Calculations with FLEUR at the PBEsol level are used to find the biaxial strain in the (001) plane at which Na4BrCl3 (Pm-3m) has a minimum direct gap of 4.736 eV ± 0.010 eV. The data set contains runs at 0, +1.5, +3 and +4.5 % and at no other settings.

Run 1: +1.5 %, result 4.655 eV. This is too low. A single run does not show which direction raises the value, so a second run is made at 0 %. It gives 4.742 eV. This value meets the target within the tolerance, and the search is finished after two runs.